At which pressure does the volume per atom of VGe2BiS5 (P3m1) come to 20.560 Å³, within 0.100 Å³? We answer this with rVV10 calculations in the unnamed code. Runs are available at 0, 1.5, 3 and 6 GPa and at no other setting.

The first run, at 0 GPa, gives 21.755 Å³. With the value too high, the study turns to the side that the physics favours, because pressure lowers the volume per atom. It runs 1.5 GPa and obtains 21.123 Å³. From the last two runs, a linear estimate puts the target at about 2.8 GPa. The run at 3 GPa, the nearest available setting, returns 20.621 Å³. With this the search reaches 20.560 Å³ within the tolerance and stops.